For CoSi2 (fluorite), the aim is to locate the shear strain between [001] and [110] at which the Fermi velocity equals 7.20 ×10⁵ m/s within 0.01 ×10⁵ m/s. The runs below were done with PBE in the unnamed plane-wave code. Calculations for this entry are available only at 0, +1.5, +3 and +4.5 %.

At 0 %, the starting point, the calculation yields 7.37 ×10⁵ m/s. Too high at the extreme setting, so the next run moves inward. At +1.5 % the result is 7.29 ×10⁵ m/s. A straight line through the last two runs reaches the target at about +3.2 %. The nearest available setting is +3 %, which gives 7.20 ×10⁵ m/s. This result lies within the tolerance, and the search ends.

The table that follows lists each of these runs in turn, in the order they were made.

| strain (%) | mean Fermi velocity (×10⁵ m/s) |
|---|---|
| 0 | 7.37 |
| 1.5 | 7.29 |
| 3 | 7.20 |